The electron mean free path at 300 K of W (bcc) should reach 19.83 nm, within 0.10 nm. The biaxial strain in the (111) plane needed for this is found by r2SCAN calculations in the unnamed code. Runs can be made at -2, -1, 0, +1 and +2 % and at no other settings.

The first run, at 0 %, gives 19.30 nm. Since the value is too low and one point gives no direction, -1 % is tried next, giving 19.84 nm. The result meets the target of 19.83 nm within tolerance, so the search stops here, after two runs. Exactly 19.83 nm corresponds, by interpolation, to about -0.98 %.